This example asks at which biaxial strain in the (001) plane the in-plane stress of ScIn3Cu4O8 (C2/m) equals -1.690 GPa, to within 0.300 GPa. We answer it by calculations in GPAW 26.7.0 with PBE. Calculations are available only at the following settings: -1.6, -0.8, +0.8 and +1.6 %.

A first run at +0.8 % yields 1.722 GPa. The value so far is too high. Since more stretching needs more tensile stress, the next setting should lie on the side this indicates, so we try -0.8 %. It gives -1.766 GPa. With this, the target of -1.690 GPa is met within the tolerance, and the search is complete. If we interpolate between the runs, exactly -1.690 GPa corresponds to about -0.765 %.